# Biaxial strain in the (110) plane required for a target maximum zone-centre phonon frequency without LO shift in TiRe2Mo (Heusler)

Target: a maximum zone-centre phonon frequency without LO shift of 299 cm⁻¹ for TiRe2Mo (Heusler), to within 2 cm⁻¹. Variable: biaxial strain in the (110) plane. Calculations: PET-OMat-S, UPET 0.3.1. Calculations are available only at -3, -2, -1 and 0 %.

At 0 %, the calculation yields 276 cm⁻¹. The value from the first run, taken at the outermost setting, was too low. This left one side of the range open, and -2 % was tried next, with the result 298 cm⁻¹. The deviation from the target 299 cm⁻¹ is within the tolerance, so the search stops here.